**A screen of crystals of space group P3m1 for a chosen formation energy**

Among 9 crystals of space group P3m1, we look for a formation energy of -1.39 eV/atom within 0.04 eV/atom. Candidates are run one after another with PET-OMat-S+D3(BJ) in UPET 0.3.1.

The table below lists the volume per atom for each candidate, as known from earlier calculations.

\begin{tabular}{lr}
\hline
candidate & volume per atom (Å³) \\
\hline
GaIn5As5P & 27.1 \\
Mg3HgSeS3 & 24.0 \\
ScGaS3 & 20.9 \\
Sn3SeS5 & 23.2 \\
Hf2SeS3 & 22.2 \\
HfTiS4 & 20.2 \\
MoTeSe & 21.9 \\
BaBeS2 & 24.9 \\
CdHgS2 & 25.6 \\
\hline
\end{tabular}

Among crystals of space group P3m1, a larger volume per atom has mostly gone with a higher formation energy in earlier results, and the search uses this as a guide.

Starting from HfTiS4, the calculated formation energy is -1.53 eV/atom. Below target, so we choose a larger volume per atom. ScGaS3 (20.9 Å³) gives -1.40 eV/atom. That matches the target of -1.39 eV/atom, and the search among crystals stops here.